### Tuning the lattice parameter a of PtSi (Pnma) through the pressure

Using r2SCAN in VASP 6.6.1, we seek the pressure for which the lattice parameter a of PtSi (Pnma) comes to 5.459 Å, allowing a tolerance of 0.008 Å. Runs were possible at 0, 5, 10 and 20 GPa and at no other settings, which limits the question to these points.

A first calculation at 0 GPa gives 5.621 Å. The value so far was too high. Because pressure usually shortens the lattice parameters, the next run used 10 GPa, which gave 5.527 Å. A linear estimate from the last two runs points to about 17.2 GPa, so we run at 20 GPa, the closest available setting, and obtain 5.456 Å. This lies within the tolerance, so the search ends here.